At what biaxial strain in the (0001) plane does the volume per atom of Zr4AlCdC2 (P-6m2) come to 17.601 Å³, to within 0.040 Å³? I looked for it with PBE, run in VASP 6.6.1. At the moment the only settings I can compute are -1.5, -0.75, 0, +0.75 and +1.5 %.

Starting at 0 %, I got 17.975 Å³. Right now the value is too high. Since stretching a crystal usually gives it more volume, I moved to -0.75 %. The value there is 17.778 Å³. A straight line through the last two runs reaches the target at about -1.42 %. The nearest available setting is -1.5 %, which gives 17.584 Å³. That is close enough to the target of 17.601 Å³, and I stopped there.